**Target formation energy within crystals of space group Pmm2 that contain tin: candidate search**

The search covers 10 crystals of space group Pmm2 that contain tin, with a target formation energy of 0.1350 eV/atom and a tolerance of 0.0200 eV/atom. Calculations are made with PET-OMAD-S in UPET 0.3.1, one candidate at a time.

Earlier calculations give the following values of mean nearest-neighbour distance for the candidates.

| candidate | mean nearest-neighbour distance (Å) |
|---|---|
| HfSiSnC | 2.1615 |
| InAg5SnSb | 2.9299 |
| SiGe2Sn | 2.4850 |
| Ag3Hg3Sn2 | 2.9277 |
| Ag3Au3Sn2 | 2.8613 |
| ZnAg6Sn | 2.8386 |
| CdAg5Sn2 | 2.9286 |
| Si5Sn3 | 2.4665 |
| SnPb3S4 | 2.8559 |
| SnPbTeS | 2.9295 |

The choice is guided by a trend seen in earlier results for crystals of space group Pmm2 that contain tin: as the mean nearest-neighbour distance rises, the formation energy mostly falls.

Ag3Hg3Sn2 is calculated first, giving 0.0305 eV/atom.

The result is too low. ZnAg6Sn, whose mean nearest-neighbour distance is smaller at 2.8386 Å, follows and gives −0.0329 eV/atom.

The result for ZnAg6Sn moved away from the target, against the rule of thumb, so the mean nearest-neighbour distance is not all that counts. The search is continued. Since the value is too low, SiGe2Sn is calculated next for its smaller mean nearest-neighbour distance of 2.4850 Å. The result is 0.0765 eV/atom.

Since the value is too low, Si5Sn3 is calculated next for its smaller mean nearest-neighbour distance of 2.4665 Å. The result is 0.1308 eV/atom.

This crystal is therefore the one that was sought, and the search ends.